**Locating a wanted minimum direct gap among crystals that contain magnesium**

I ask which of 11 crystals that contain magnesium has a minimum direct gap of 0.962 eV, within 0.100 eV, and calculate the minimum direct gap for one candidate at a time with PBE in VASP. The table below gives the known mean atomic mass of all candidates.

| candidate | structure | mean atomic mass (u) |
|---|---|---|
| Mg3ZnO4 | Cm | 25.29 |
| LiMg6InO8 | P4/mmm | 24.72 |
| MgZnCdO3 | Cm | 41.68 |
| MgPbO3 | R3c | 55.90 |
| MgZnCd3Te4Se | C222 | 101.63 |
| MgTi2O5 | Cmc2_1 | 25.00 |
| MgSi2SnO7 | C2 | 28.29 |
| MgZn2Br6 | P-3m1 | 70.50 |
| BaMgC2O6 | R-3c | 28.17 |
| MgSb2O6 | Cmmm | 40.42 |
| Mg5TeS4 | I-4m2 | 37.74 |

The choice is guided by a trend seen earlier for crystals that contain magnesium. Where the mean atomic mass is higher, the minimum direct gap is mostly smaller.

Mg5TeS4 comes first and gives 1.920 eV. Since the result lies above the target, I choose a candidate with a higher mean atomic mass. It is MgPbO3 (55.90 u), and the result is 0.922 eV. This crystal fits 0.962 eV, and it ends the search after two runs.